I wanted to find the share of Ni replaced by Pd at which the volume per atom of In2Ni4CuAg (Pm) reaches 14.397 Å³, within 0.100 Å³, using PBEsol calculations in SIESTA 5.4.2. Calculations can be carried out at 0, 37.5, 62.5, 75 and 100 % and at no other setting.

I started at 0 % and obtained 13.521 Å³. I started at the end of the available range and got a value that was too low. That leaves only the settings on one side, and I continued with 37.5 %, which gave 14.399 Å³. The result lies within the tolerance of the target, so no further runs are needed. I estimate by interpolation that exactly 14.397 Å³ is reached at about 37.4 %.